For Al2CS (R3m), the biaxial strain in the (0001) plane that gives a minimum direct gap of 1.717 eV, within 0.009 eV, is sought here with PBE in the unnamed plane-wave code. The accessible settings are limited to -3.6, -2.4, -1.2 and 0 %, and no intermediate values can be run.

The search starts at 0 %, which gives 1.824 eV. With the first run at the end of the available range and its result too high, all remaining candidates lie on one side. -1.2 % is tried next and gives 1.776 eV. Next, a linear estimate through the last two runs gives about -2.7 %, so the run is made at -2.4 %, the nearest available. It gives 1.716 eV. Here the result falls within the tolerance, which concludes the search.